From a set of 9 crystals of four elements, a crystal with a minimum direct gap of 0.68 eV (tolerance 0.10 eV) is sought. The calculations are carried out with PBEsol in VASP 6.6.1, for one candidate at a time. Previous calculations give the following values of the mean nearest-neighbour distance for the candidates.

| candidate | structure | mean nearest-neighbour distance (Å) |
|---|---|---|
| BaZrB2O6 | R-3 | 1.59 |
| TaAl2SbO8 | P2 | 1.90 |
| Li2Mg2PN | R3m | 2.26 |
| LaAl2SbO6 | I-42m | 2.01 |
| CaLa3As3S | P-6m2 | 2.88 |
| ZrSnPb2O6 | I4/m | 2.18 |
| BaCaZr2O6 | Imm2 | 2.17 |
| Y2Si3N4O3 | P-42_1m | 1.80 |
| SiGeSnN4 | I2_12_12_1 | 1.80 |

Among crystals of four elements, earlier results indicate that a larger mean nearest-neighbour distance mostly goes with a smaller minimum direct gap. The choice of candidates follows this trend.

1. The initial calculation, for Y2Si3N4O3, returns 3.38 eV.
2. That is too high, so the next candidate has a larger mean nearest-neighbour distance: CaLa3As3S, at 2.88 Å. It gives 0.77 eV.

This is close enough to the target of 0.68 eV, and the search concludes with this crystal after two runs.